# Films with (11-20) faces screened for a given electron affinity

This page records a search among 13 films with (11-20) faces for an electron affinity of 3.943 eV, within 0.060 eV. Each candidate is calculated in turn with PBEsol in GPAW.

The band gap of each candidate, known from earlier calculations, is listed in the table below.

```
candidate,crystal structure,film,band gap (eV)
MgCdSeS(11-20),P3m1,4.2 Å,2.8
Al2AsP(11-20),R3m,17.8 Å,0.9
MgZnPI(11-20),P3m1,4.3 Å,2.2
Si2Ge(11-20),P-3m1,"7.8 Å, H-capped",1.1
NbCuO3(11-20),R-3c,10.3 Å,0.9
Si5Ge(11-20),P3m1,"7.8 Å, H-capped",1.1
Zn3Te2Se(11-20),P3m1,4.2 Å,2.4
BaMgC2O6(11-20),R-3m,5.0 Å,4.0
MnHgTeSe(11-20),P3m1,6.6 Å,0.2
GaAlSb2(11-20),R3m,8.7 Å,0.6
AlInSbAs(11-20),P3m1,8.6 Å,1.2
AlIn2SbAs2(11-20),P3m1,8.7 Å,1.0
AgHF2(11-20),R-3m,9.2 Å,1.7
```

Among films with (11-20) faces, a larger band gap has mostly been found together with a smaller electron affinity in earlier results. The choice of the next candidate was guided by this.

The first candidate is MgZnPI(11-20), for which 3.355 eV is obtained.

Since the value is too low, a smaller band gap is looked for. AlInSbAs(11-20) (1.2 eV) is chosen and gives 3.917 eV.

The search is complete at this point. The crystal sought is this one, found after two runs.